In this protocol the volume per atom of 12 crystals of space group P2_1/c is calculated one crystal after the other with PET-MAD-S 1.6 in UPET until one of them reaches 20.02 Å³ within 0.50 Å³. Already available for every candidate is the mean atomic mass, listed in the following table.

\begin{tabular}{lr}
\hline
candidate & mean atomic mass (u) \\
\hline
ZrHfSi2 & 81.5 \\
Ag2Te & 114.4 \\
Na3YF6 & 27.2 \\
Cd3TeO6 & 56.1 \\
SrCrO4 & 33.9 \\
RuSb4 & 117.6 \\
FeAsS & 54.3 \\
BeAgN & 43.6 \\
AgP2 & 56.6 \\
TiSiGe & 49.5 \\
AgPbAsS3 & 81.0 \\
Pb2O3 & 92.5 \\
\hline
\end{tabular}

For crystals of space group P2_1/c, earlier results indicate that a higher mean atomic mass mostly comes with a larger volume per atom, so the next candidate is picked accordingly. The calculation for Cd3TeO6, the first candidate, yields 12.55 Å³. Because the last result is too low, we move to Ag2Te, whose mean atomic mass of 114.4 u is higher. The calculation yields 23.12 Å³. By a straight line through the last two results, the target lies near a mean atomic mass of 97.3 u. Pb2O3 comes closest among the rest (92.5 u) and gives 15.66 Å³. In total, three runs were carried out, and the search ends without locating the wanted crystal. From the trend in the results and the guiding rule, its mean atomic mass ought to lie between 92.5 u and 114.4 u, but the remaining candidates all fall outside this window. The nearest value found belongs to Ag2Te and amounts to 23.12 Å³.